The aim is to find the biaxial strain in the (10-10) plane at which the density of MgZn4SeS4 (R3m) reaches 3.96 g/cm³, within 0.01 g/cm³. This is determined by calculations with PBEsol in VASP 6.6.1. Calculations are available only at -0.75, 0, +0.75 and +1.5 %.

The search was started at 0 %, where a value of 3.99 g/cm³ was obtained. Because stretching a crystal usually lowers its density, a result that is too high indicates on which side the next setting lies. +1.5 % was therefore run, giving 3.93 g/cm³. A linear estimate from the last two results places the target near +0.75 %. The closest available setting is +0.75 %, which gave 3.96 g/cm³. With this result inside the tolerance, the search was concluded after three runs.